Here the task is to tune the biaxial strain in the (0001) plane until the band gap of Hf2Se3S (P-3m1) is 0.390 eV, within 0.010 eV. The runs are done with LDA in SIESTA. All calculations start from structures relaxed beforehand with PBE+D3(BJ). Keep in mind that runs exist for -2, 0, +1 and +2 % only.

We start at 0 % and get 0.239 eV. This value is below the target. With only one point, the direction is not yet clear, so we try −2 % next and get 0.000 eV. The linear estimate from the last two runs is about +1.3 %. Of the available settings, +1 % is nearest. It gives 0.390 eV. This lies within the tolerance of the target, so no further runs are needed.

To keep track, every run mentioned above is listed here in the order in which it was made.

| strain (%) | band gap (eV) |
|---|---|
| 0 | 0.239 |
| −2 | 0.000 |
| 1 | 0.390 |